A search of crystals of two elements for a prescribed minimum direct gap

The target is a minimum direct gap of 1.2 eV, with a tolerance of 0.2 eV, and the candidates are 11 crystals of two elements. Their minimum direct gap is calculated individually with r2SCAN in the unnamed code. Structural relaxation preceded the calculations and was carried out with PBEsol.

For all candidates the mean atomic mass is available in advance. It is listed below.

| candidate | structure | mean atomic mass (u) |
|---|---|---|
| SiO2 | P6_222 | 20.03 |
| Al2O3 | R-3 | 20.39 |
| HfO2 | I4/m | 70.16 |
| CoSb3 | Im-3 | 106.05 |
| Si3Sn2 | Cm | 64.33 |
| Ga2O3 | Ia-3 | 37.49 |
| ZrSe2 | P2_1/c | 83.06 |
| GaN | wurtzite | 41.87 |
| Ga2Se3 | P6_122 | 75.27 |
| ZnS | P6_3mc | 48.72 |
| ZrO2 | I4/m | 41.07 |

Among crystals of two elements, a higher mean atomic mass has mostly gone with a smaller minimum direct gap in earlier results, and the choice is made accordingly.

Starting with ZrO2, one obtains 4.8 eV. The result exceeds the target. The next candidate is therefore ZrSe2, whose mean atomic mass is higher at 83.06 u. Its result is 0.9 eV. A straight line through the two latest results reaches the target at a mean atomic mass near 79.83 u. With 75.27 u, Ga2Se3 is the nearest remaining candidate and gives 1.7 eV. The three runs made did not yield the wanted crystal. Its mean atomic mass is expected to lie between 75.27 u and 83.06 u, an estimate based on the results so far and on the rule that directed the search. Every untried candidate lies outside this interval. The closest value obtained was 0.9 eV, for ZrSe2.